MgO (wurtzite): finding the thickness of a film with (10-10) faces that gives the wanted electron affinity

The question is at which thickness of a film with (10-10) faces the electron affinity of MgO (wurtzite) reaches 2.29 eV, within 0.01 eV. I answered it with calculations using HSE03 in VASP 6.6.1. Structures came from an earlier relaxation with PBEsol. The available runs are at 5.7, 8.6, 11.4 and 14.3 Å, and computing at any other setting was not possible.

I began at 5.7 Å and got 2.37 eV.

With the first run at the end of the range already too high, the search could only move one way. Running 11.4 Å gave 2.29 eV.

Close enough: the result is within tolerance, and two runs were needed in total.